Here the aim is to find, among 9 films that contain oxygen, one with a band gap of 1.45 eV, within 0.07 eV. The calculations use PBEsol+D3 in SIESTA 5.4.2 and cover one candidate at a time.

Earlier calculations give the mean nearest-neighbour distance for every candidate. They are listed below.

\begin{tabular}{lrrr}
\hline
candidate & crystal structure & film & mean nearest-neighbour distance (Å) \\
\hline
ZnO(110) & zinc blende & 9.7 Å & 1.92 \\
Zn2CdO3(100) & Cmc2\_1 & 10.1 Å & 1.96 \\
GeO2(0001) & P3\_121 & 7.5 Å & 1.78 \\
LaAuO2(11-20) & R-3m & 5.8 Å & 2.07 \\
CdO(11-20) & wurtzite & 5.4 Å & 2.14 \\
In2O3(0001) & R-3c & 9.7 Å & 2.10 \\
K2Zn6O7(110) & P4\_2/mnm & 7.7 Å & 2.00 \\
Si2N2O(010) & Cmc2\_1 & 5.5 Å & 1.65 \\
In2Ge2O7(110) & C2/m & 5.3 Å & 1.85 \\
\hline
\end{tabular}

Among films that contain oxygen, the mean nearest-neighbour distance and the band gap mostly move in opposite directions. So a larger mean nearest-neighbour distance points to a smaller band gap. This guides the next choice. Zn2CdO3(100) is the first candidate. Its band gap is 1.05 eV. The value is too low. So the search moves to a smaller mean nearest-neighbour distance. The next candidate is In2Ge2O7(110) (1.85 Å), which gives 1.49 eV. The value is close enough to 1.45 eV. This crystal is therefore the answer.